The task is to determine at which pressure the minimum direct gap of La2ScAlO6 (P4/mmm) comes to 4.191 eV within 0.005 eV. Each run is an HSE03 calculation in VASP. The crystal structures used here had been relaxed beforehand with another method, PBEsol. In this exercise the calculations can be carried out only at the settings 0, 2.5, 5, 7.5 and 10 GPa, so the answer must be chosen from among these values.

The first run, at 0 GPa, gives 4.117 eV. The value from the first run, made at an extreme setting, is too low. Because no setting lies further out on that side, the search must turn toward the others, and the next run, with 5 GPa, gives 4.169 eV.

If the last two results are joined by a straight line, the target falls at about 7.1 GPa. We calculate at 7.5 GPa, the available setting nearest to it, and get 4.193 eV. The result lies within the tolerance, and the search for 4.191 eV is complete after three runs.